## Finding a target mean nearest-neighbour distance among crystals that contain fluorine

The task is to find which of 12 crystals that contain fluorine has a mean nearest-neighbour distance of 2.5210 Å, within 0.0200 Å. We calculate the mean nearest-neighbour distance for one candidate at a time with LDA in Quantum ESPRESSO 7.5.

For every candidate, the mean atomic mass is known beforehand and listed here.

```
candidate                 mean atomic mass (u)
Cs2Ga2Br3F3 (R3m)                        70.20
Ba2GaInO4F2 (I4/mmm)                     56.12
CdNiF4 (P4/mmm)                          41.18
MgF2 (rutile)                            20.77
KMgF3 (cubic perovskite)                 24.08
BaCaCl2F2 (P4mm)                         47.72
RbF (rock salt)                          52.23
SnClF (P6_3/mmc)                         57.72
Rb2In2Br3F3 (R3m)                        69.73
CaMgF4 (P4/mmm)                          23.40
CsRbIn2Br3F3 (R3m)                       74.47
BaCuTeF (P4/nmm)                         86.87
```

For crystals that contain fluorine, earlier results suggest that the mean atomic mass and the mean nearest-neighbour distance rise together: a higher mean atomic mass mostly means a larger mean nearest-neighbour distance. The choice of candidate follows this rule.

The first candidate is BaCuTeF, and its mean nearest-neighbour distance comes out as 2.6137 Å. That is too high, so we move to a crystal with a lower mean atomic mass: CsRbIn2Br3F3, at 74.47 u. It gives 2.5129 Å. This crystal meets the target of 2.5210 Å within the tolerance, so we stop after two runs.